Can one of 11 films that contain hafnium reach a density of states near the Fermi level of 0.785 states/eV per atom? A match within 0.020 states/eV per atom counts. We test candidates one after another with PBEsol, run in the unnamed code.

Past calculations have worked out the mean nearest-neighbour distance for each of these crystals. The table below collects them.

| candidate | crystal structure | film | mean nearest-neighbour distance (Å) |
|---|---|---|---|
| Zr2Hf2CN3(11-20) | R3m | 8.1 Å | 2.17 |
| HfTiB2(100) | Pmn2_1 | 9.4 Å | 2.07 |
| HfN(10-10) | NiAs type | 8.1 Å | 2.20 |
| HfVB4(10-11) | – | 8 Å, Hf at the surface | 1.89 |
| Hf2AlN(11-20) | P6_3/mmc | 7.9 Å | 2.31 |
| Hf3N2(11-20) | R-3m | 6.4 Å | 2.12 |
| HfCoNiSi2(010) | C2/m | 5.5 Å | 2.30 |
| Hf2In5(100) | P4/mbm | 15.3 Å | 2.97 |
| Sr2HfRuO6(100) | I4/m | 8.4 Å | 2.05 |
| Hf2Pd(100) | I4/mmm | 9.8 Å | 2.77 |
| HfTi2N3(10-10) | P-3m1 | 10.6 Å | 2.04 |

Earlier results for films that contain hafnium show a pattern. Those with a larger mean nearest-neighbour distance mostly have a higher density of states near the Fermi level. This guides the choice of the next candidate.

HfN(10-10) comes first. It gives 0.348 states/eV per atom.

Too low. Hf2Pd(100) has a larger mean nearest-neighbour distance, namely 2.77 Å, so it comes next. It gives 0.790 states/eV per atom.

This crystal is the one that was sought, and the search stops.